Determination of the thickness of a film with (11-20) faces at which Mg3TeSeS (P3m1) attains a given mean nearest-neighbour distance

For Mg3TeSeS (P3m1), the mean nearest-neighbour distance depends on the thickness of a film with (11-20) faces. The aim is to find the setting that gives 2.489 Å within a tolerance of 0.002 Å, and PET-OMat-S calculations in UPET are used for this. Only a limited set of settings is available for the calculations, namely 4.2, 6.4, 8.5 and 10.6 Å.

The first run, at 6.4 Å, gives 2.515 Å. As the result lies too high and one run gives no direction, a second calculation is carried out at 4.2 Å. It yields 2.488 Å. This value is accepted, as it lies within the tolerance of the target.